## Change in volume per atom of OsAsP (Pmn2_1) as a function of pressure

At which pressure does the change in volume per atom of OsAsP (Pmn2_1) come to -2.081 %, within 0.100 %? Calculations with PBE, performed in VASP 6.6.1, are used to answer this. Only the following settings can be evaluated: 2, 4, 6 and 8 GPa.

A first calculation at 2 GPa yields -1.055 %. The first run used the setting at one end of the available range, and its result was too high. Only settings on one side therefore remain, and the next run uses 6 GPa. It gives -2.987 %. A straight line through the last two runs reaches the target at about 4.1 GPa. The nearest available setting is 4 GPa, which gives -2.048 %. The result is close enough to the target, and the search stops after three runs.

The runs described above are listed below in the order in which they were made.

| pressure (GPa) | change in volume (%) |
|---|---|
| 2 | -1.055 |
| 6 | -2.987 |
| 4 | -2.048 |